Identification of a crystal of prescribed formation energy among crystals that contain zinc

A formation energy of -0.51 eV/atom, within 0.06 eV/atom, was sought among 13 crystals that contain zinc by calculating one candidate at a time with PBEsol in SIESTA 5.4.2.

For each candidate, the volume per atom is known from previous calculations and is shown in the table below.

```
candidate,structure,volume per atom (Å³)
Zn5CuTe6,P3m1,28.160
Zn3CdO4,Cm,12.809
ZnSiBi2,P3m1,31.091
ZnHg3Te4,P-43m,33.245
MgZnCd2O4,Pm,13.714
ZnPbTe2,R-3m,28.282
Zn2Cd2HgSe3S2,Cm,24.970
TiZnPt2,Heusler,14.695
Li2Zn5Pt5,Cmm2,16.348
Zn3CdSe2S2,P3m1,22.055
MgZn4CdS6,R3m,21.111
TiZnF6,R-3,12.356
Zn4SnO5,R3m,12.854
```

Earlier results for crystals that contain zinc show that those with a larger volume per atom mostly have a higher formation energy. This relation was used to guide the choice of candidates. The search was begun with Zn3CdSe2S2, for which -0.69 eV/atom was obtained. This result is too low, so a candidate with a larger volume per atom was taken next: Zn2Cd2HgSe3S2, with a volume per atom of 24.970 Å³. It gave -0.54 eV/atom. The search was accordingly concluded, this crystal being the one that was looked for.